We search for the pressure that brings the density of AlNi2Ag (F-43m) to 8.4 g/cm³. The tolerance is 0.1 g/cm³. All runs use PBE in SIESTA 5.4.2. We can run at 0, 3, 6 and 12 GPa. No other settings are possible.

A run at 0 GPa comes first. It gives 7.9 g/cm³. The current value is too low. The next setting follows from physics, because pressure raises the density. We choose 3 GPa. It yields 8.0 g/cm³. By a linear estimate, the target lies at about 15.0 GPa. The next run is at 12 GPa, the nearest available setting. It yields 8.4 g/cm³. This is close enough to the target of 8.4 g/cm³. The search is complete.